The strain along [111] under uniaxial stress at which CsMgF3 (cubic perovskite) reaches the wanted effective hole mass

We looked for the strain along [111] under uniaxial stress that brings the effective hole mass of CsMgF3 (cubic perovskite) to 1.221 mₑ, with a tolerance of 0.009 mₑ, using PBEsol in VASP. Our choice was restricted to the settings we could actually run, which were -3, -1.5, 0, +1.5 and +3 %.

At 0 %, the result is 1.237 mₑ. This is higher than we want, and we need a second point to see which way to go. At +1.5 % we get 1.242 mₑ.

The direction was wrong. On the other side, at -1.5 %, the result is 1.192 mₑ. In the end no setting worked. The settings -1.5 % and 0 % are neighbours, and 1.221 mₑ falls between their results, yet both miss the tolerance. The nearest is 0 %, giving 1.237 mₑ, and a linear interpolation puts the target at roughly -0.5 %.

The table that follows gives each of these runs in the order they were performed.

\begin{tabular}{lr}
\hline
strain (\%) & hole mass (mₑ) \\
\hline
0 & 1.237 \\
1.5 & 1.242 \\
-1.5 & 1.192 \\
\hline
\end{tabular}